Here we look for a crystal with a longitudinal speed of sound of 4.69 km/s, within 0.10 km/s, among 14 crystals that contain selenium. One candidate at a time is calculated with PET-MAD-S 1.6 using UPET 0.3.1. From earlier calculations we already know the mean nearest-neighbour distance of each candidate. The table lists them.

| candidate | structure | mean nearest-neighbour distance (Å) |
|---|---|---|
| Mg5Zn3Se4S4 | Cm | 2.4421 |
| TiSeO4 | Cmmm | 1.9757 |
| Mg4TeSe2S | I-42m | 2.5382 |
| Cd8Te4Se3S | P3m1 | 2.6735 |
| ZnCdHgSe3 | P3m1 | 2.5602 |
| Nb4P4SeS3 | C2 | 2.4788 |
| Hg6Se5S | P3m1 | 2.6561 |
| Cd8Te4SeS3 | P3m1 | 2.6358 |
| Zn2AlAgSe3S | Cm | 2.3713 |
| Mg2CdTe2Se | P3m1 | 2.6987 |
| Zn3HgTe3Se | Cm | 2.5938 |
| PbSe | rock salt | 3.0934 |
| Ir3Te5Se | Cm | 2.6105 |
| Mg2ZnCdSe4 | Cm | 2.5250 |

Since earlier results for crystals that contain selenium show that a larger mean nearest-neighbour distance mostly comes with a lower longitudinal speed of sound, the mean nearest-neighbour distance gives us a hint about where to look. As a first try, Ir3Te5Se gives 3.87 km/s. That falls short, so the next candidate is Mg5Zn3Se4S4, with a smaller mean nearest-neighbour distance of 2.4421 Å. Its result is 5.04 km/s. A straight line through the last two results puts the target at a mean nearest-neighbour distance of about 2.4925 Å. Among the crystals left, Nb4P4SeS3 comes nearest (2.4788 Å), and it gives 6.28 km/s. The result for Nb4P4SeS3 moved away from the target, against the rule of thumb. So mean nearest-neighbour distance is not all that counts, and the search continues. Because the result is too high, we choose Zn3HgTe3Se, whose mean nearest-neighbour distance of 2.5938 Å is larger. Its result is 3.47 km/s. From the last two results, a linear estimate points to a mean nearest-neighbour distance of roughly 2.5439 Å. We try Mg4TeSe2S, whose mean nearest-neighbour distance of 2.5382 Å is nearest, and obtain 4.69 km/s. That value is close enough to the target of 4.69 km/s, and this crystal is the one the search was after. It took five runs.